Finding the pressure that gives Cu (hcp) the wanted mean nearest-neighbour distance

The question is at which pressure the mean nearest-neighbour distance of Cu (hcp) reaches 2.534 Å, within 0.002 Å. We answer it with EAM calculations in LAMMPS. The set of possible runs is limited to 0, 3, 6 and 9 GPa.

We start at 0 GPa and get 2.569 Å.

The current value is too high. It is known that pressure usually brings the atoms closer together. Following that, the next setting is 6 GPa, with a result of 2.535 Å.

That meets the target: at 6 GPa we get 2.535 Å, after two runs in total.